Among 11 crystals that contain lanthanum, we look for a minimum direct gap of 3.79 eV, to within 0.10 eV, running PBEsol in VASP for one candidate after another. Known values of the formation energy, from earlier calculations, for each candidate:

\begin{tabular}{lr}
\hline
candidate & formation energy (eV/atom) \\
\hline
NaLaHf2O6 (Imm2) & -3.38 \\
LiLaNb2O7 (I-4m2) & -2.93 \\
NaLaHf2O6 (P4/mmm) & -3.36 \\
LaNbSn2O6 (R-3) & -2.33 \\
La2TiCdO6 (Fm-3m) & -2.75 \\
NaLaTa2O7 (I-4m2) & -3.00 \\
LaMg2SbO6 (R-3) & -2.51 \\
LaAuO2 (P6\_3/mmc) & -2.23 \\
LaAlP2 (P3m1) & -0.59 \\
LaGeNO2 (I2\_12\_12\_1) & -1.95 \\
La2Zr2O7 (Fd-3m) & -3.62 \\
\hline
\end{tabular}

Earlier results for crystals that contain lanthanum show that those with a higher formation energy mostly have a smaller minimum direct gap. This guides the choice.

1. The first candidate is LaNbSn2O6, and its minimum direct gap comes out as 2.37 eV.
2. With the value too low, NaLaHf2O6 (P4/mmm) is tried next for its lower formation energy of −3.36 eV/atom. Result: 3.70 eV.

This crystal is the one sought, matching 3.79 eV. The search ends after two runs.